The band gap of 13 crystals that contain arsenic is to be calculated with AM05 in SIESTA, one candidate at a time, until one meets 0.822 eV within 0.080 eV. Before these calculations, the structures had been relaxed with PBEsol. For each candidate, the mean atomic mass is already available, as shown in the following table.

```
candidate	mean atomic mass (u)
GaAlAs2 (R3m)	61.6
Ga5As4P (I-4m2)	67.9
Al2In2As3P (Pmm2)	67.4
CuHg4As3 (P-6m2)	136.3
Cd2Ge2BiAs2P (C2)	95.0
CdAs2O6 (P-31m)	39.8
RbYCdAs2 (Cmc2_1)	87.3
In5As4P (I-4m2)	90.5
RbKAs2F12 (P-1)	31.4
SnAs (rock salt)	96.8
GaAlAs2 (Cm)	61.6
Al5As4P (I-4m2)	46.6
Sn4Sb3As (Pm-3m)	114.4
```

The choice of candidates was guided by earlier results for crystals that contain arsenic, in which a higher mean atomic mass mostly came with a smaller band gap.

The search starts with Al2In2As3P, for which the band gap is 1.069 eV. Since the result lies above the target, we turn to a crystal with a higher mean atomic mass, namely Ga5As4P (67.9 u), which yields 0.862 eV. Its value matches the target of 0.822 eV within the tolerance, so this crystal is the one the search was looking for.